### Change in volume per atom of GeCl3 (R-3) as a function of pressure

We want the pressure that brings the change in volume per atom of GeCl3 (R-3) to -22.564 %. A deviation of up to 0.700 % is accepted. The runs use HSE06+D3, in VASP 6.6.1. The available settings are 1, 2, 3 and 4 GPa. No others can be run.

The first run is at 1 GPa. It gives -12.140 %. Starting at an extreme setting gave a value that was too high. Only one direction is now open. The next run uses 3 GPa and returns -22.169 %. This is within the tolerance, so the search ends.